# Search for a target c-axis phonon-limited resistivity at 300 K among crystals of the NiAs type

Which of 16 crystals of the NiAs type has a c-axis phonon-limited resistivity at 300 K of 19.18 μΩ cm, within 1.00 μΩ cm? The c-axis phonon-limited resistivity at 300 K is calculated with PBEsol in the unnamed plane-wave code, one candidate at a time. For each candidate, the Drude plasma energy is known from earlier calculations:

```
candidate,Drude plasma energy (eV)
ZrAs,3.800
LaH,3.755
VP,3.206
ScS,4.028
PdSn,7.318
NbC,5.446
NiSb,6.356
HfN,5.441
PtSn,7.285
TiAl,4.903
AlRu,7.271
PtTe,7.202
LaTe,3.028
NbS,6.317
PtSb,6.479
TiAs,3.433
```

Earlier data on crystals of the NiAs type show that the c-axis phonon-limited resistivity at 300 K is mostly lower where the Drude plasma energy is higher. This holds for crystals of the NiAs type and directs the search.

First, PtSb is calculated: 20.64 μΩ cm.

The result exceeds the target. PtTe, whose Drude plasma energy is higher at 7.202 eV, follows and gives 18.93 μΩ cm.

This crystal satisfies the target, and no further candidates are needed.